# Searching over the share of In replaced by Al for a chosen band gap of Ga3In5N8 (P-4)

Here the goal is a band gap of 2.28 eV for Ga3In5N8 (P-4), within 0.10 eV, and the setting to vary is share of In replaced by Al. All runs use PBE in VASP. Keep in mind that calculations could only be done for 20, 60, 80 and 100 %.

The first run, at 20 %, gives 0.48 eV. With the first run at the end of the range already too low, the search could only move one way. Running 60 % gave 1.63 eV. Drawing a straight line through the last two points puts the target near 83 %. At 80 %, the closest setting available, the result is 2.27 eV. With that, the target is met within tolerance and no further runs are needed.